## Which share of Al replaced by Si gives Al2Ru (Fddd) the wanted lattice parameter c?

Here I looked for the share of Al replaced by Si that gives Al2Ru (Fddd) a lattice parameter c of 8.749 Å, allowing a deviation of 0.002 Å. All runs used r2SCAN in the unnamed code. Since the calculations can only be done at 0, 3.12, 6.25 and 25 %, the question really comes down to which of these settings gets closest.

I started at 0 %, which gives 8.783 Å. Starting at an extreme setting has a useful consequence here: the value was too high, so every remaining candidate lies on the same side. The next run used 6.25 % and returned 8.773 Å. A straight line through the last two runs reaches the target at about 21.2 %. The nearest setting available is 25 %, which gives 8.750 Å. That is within the tolerance, so the search stops here.